From a set of 11 crystals that contain aluminium, a crystal with a formation energy of −0.3110 eV/atom, within 0.0600 eV/atom, is to be found. For this, PBEsol calculations in VASP 6.6.1 are carried out on one candidate after another.

The volume per atom of each candidate is known from earlier calculations and is listed below.

```
candidate,volume per atom (Å³)
Al2B3SbN4 (Cm),10.2
Al5Sb3As2 (Imm2),26.6
Al3In2Sb5 (Imm2),31.3
TiAlIrRu (F-43m),13.7
Al3Ga3As4N2 (P3m1),18.5
Al3Pt (P4/mmm),15.3
TiAl2Pt3 (P-3m1),14.8
AlGa2InAs4 (P3m1),24.1
AlCo4SiO8 (F-43m),9.5
La2YAlO6 (Amm2),14.0
AlGaAg2O4 (C2/m),10.9
```

Earlier results show a trend for crystals that contain aluminium: those with a larger volume per atom mostly have a higher formation energy. Candidates are chosen with this in mind. For AlCo4SiO8, the first candidate, the result is −1.6087 eV/atom. Because the result lies below the target, the choice falls on a crystal with a larger volume per atom, namely Al3Ga3As4N2 (18.5 Å³). The calculated value is −0.2656 eV/atom. The crystal thus meets the target of −0.3110 eV/atom, and the search concludes.